Selecting from films that contain magnesium by ionisation energy

Given 9 films that contain magnesium, we look for one whose ionisation energy equals 6.3 eV within 0.1 eV, calculating candidates one by one with PBE in GPAW 26.7.0.

Earlier calculations give the following values of band gap for the candidates.

```
candidate,crystal structure,film,band gap (eV)
BaMg2Sb2(10-11),P-3m1,7.4 Å,0.939
MgGeN2(010),Pna2_1,13.3 Å,2.145
Mg2Zn3O5(100),C2/m,13.6 Å,1.276
MgCd4Te5(100),Imm2,7.0 Å,1.634
SrMgTeSe(11-20),R3m,4.3 Å,2.108
LiMgAs(110),half-Heusler,4.4 Å,1.614
MgZnCdO3(001),–,"9 Å, Cd at the surface",0.207
Mg2Zn8Se5S5(11-20),–,"8 Å, Se at the surface",2.433
MgF2(001),Pa-3,10.0 Å,5.446
```

Earlier results for films that contain magnesium show that those with a larger band gap mostly have a higher ionisation energy. This guides the choice of the next candidate.

For MgZnCdO3(001), the first candidate, the calculation gives 4.5 eV. This is too low, so a crystal with a larger band gap is tried next: Mg2Zn8Se5S5(11-20), whose band gap is 2.433 eV. It gives 6.0 eV. The result falls short of the target. We therefore choose MgF2(001), whose band gap is larger (5.446 eV), and obtain 8.2 eV. The search stops here after three runs. The rule and the data collected up to this point place the band gap of the wanted crystal between 2.433 eV and 5.446 eV, and none of the remaining candidates falls in that range. Of all results, Mg2Zn8Se5S5(11-20)'s value of 6.0 eV came closest.